A formation energy of -0.985 eV/atom, within 0.040 eV/atom, is wanted from one of 10 crystals of three elements. Calculations with AM05 in ABINIT 10.8.3 test the candidates one after another. The table below shows the volume per atom of each candidate, as found in earlier calculations.

| candidate | structure | volume per atom (Å³) |
|---|---|---|
| Al3AsP2 | Imm2 | 21.336 |
| Zn2TeSe | R3m | 25.395 |
| Al5As2P3 | I-4m2 | 21.504 |
| HfSiC2 | R3m | 12.940 |
| Mg2TeSe | R3m | 29.990 |
| Ca2TeSe | R3m | 39.044 |
| TaIrSn | half-Heusler | 19.465 |
| HfSiC2 | P3m1 | 12.943 |
| TaIrGe | half-Heusler | 17.607 |
| TaIrSi | half-Heusler | 17.019 |

Earlier results on crystals of three elements show volume per atom and formation energy moving in opposite directions in most cases. So a larger volume per atom points to a lower formation energy.

The first calculation, for TaIrSn, gives a formation energy of -0.485 eV/atom. That is too high. So we take a crystal with a larger volume per atom: Mg2TeSe, at 29.990 Å³. It gives -0.977 eV/atom. That matches the target of -0.985 eV/atom. The search ends here.